Matching a wanted minimum direct gap within crystals of three elements

The goal is a crystal with a minimum direct gap of 0.909 eV. A deviation of up to 0.090 eV is accepted. There are 11 crystals of three elements to choose from. We calculate them one by one with PBE+U in VASP 6.6.1. The crystal structures had been relaxed with PBEsol before these calculations.

The known mean atomic mass of the candidates is as follows.

| candidate | structure | mean atomic mass (u) |
|---|---|---|
| Zr3HfO8 | Cm | 48.35 |
| Zr3HfO8 | Pm-3m | 48.35 |
| Mg2Zn3Te5 | R3m | 88.28 |
| Si3GeO8 | Cmmm | 23.74 |
| ZrTi3O8 | Cmmm | 30.23 |
| LiInSe2 | I-42d | 69.93 |
| W3MoS12 | P4 | 64.51 |
| MgZn2O3 | Imm2 | 33.84 |
| Mg3Zn2O5 | C2/m | 28.37 |
| BaTiO3 | R3m | 46.64 |
| HfTi3O8 | Cm | 37.51 |

The choice follows a trend seen in earlier results for crystals of three elements. Those with a higher mean atomic mass mostly have a smaller minimum direct gap.

ZrTi3O8 is calculated first. It gives 2.454 eV. Since the result is too high, W3MoS12 comes next. Its mean atomic mass of 64.51 u is higher. The calculation gives 0.899 eV. With 0.899 eV, W3MoS12 meets the target. The search ends after two runs.